**Search among crystals that contain nitrogen for a target minimum direct gap**

We search 14 crystals that contain nitrogen for a minimum direct gap of 2.039 eV within 0.100 eV. The minimum direct gap of each candidate is calculated separately with r2SCAN in the unnamed code.

The table below gives the volume per atom of each candidate. All values come from earlier calculations.

```
candidate           volume per atom (Å³)
Al2BN3 (P6_3mc)                      9.0
MgGeN2 (P3m1)                       11.9
Ca2H3NO6 (P-62m)                     9.6
YGaN2 (R-3m)                        12.0
GaAlN2 (R3m)                        10.9
Sc4InN5 (I4/m)                      11.6
YInAsN (P3m1)                       22.8
Al5As2P2N (R3m)                     19.3
MgWN2 (P6_3/mmc)                     9.7
La3Si2N3O4 (I-4m2)                  11.9
YAl2GaN4 (I4/mmm)                   10.6
Y2Sc3InN6 (C2/m)                    12.7
Al5In3N8 (Pm)                       12.2
InB2N3 (Cmc2_1)                      8.3
```

We rely on a trend found in earlier results for crystals that contain nitrogen. A larger volume per atom there mostly comes with a smaller minimum direct gap. This trend informs which candidate to try.

Starting with Ca2H3NO6, the result is 3.917 eV. Too high a result calls for a larger volume per atom. The candidate Y2Sc3InN6, at 12.7 Å³, gives 1.768 eV. The last two results, joined by a straight line, point to a volume per atom of about 12.3 Å³. Al5In3N8 is nearest among those left (12.2 Å³) and gives 2.058 eV. The result agrees with the target of 2.039 eV within the tolerance. This crystal is the one looked for.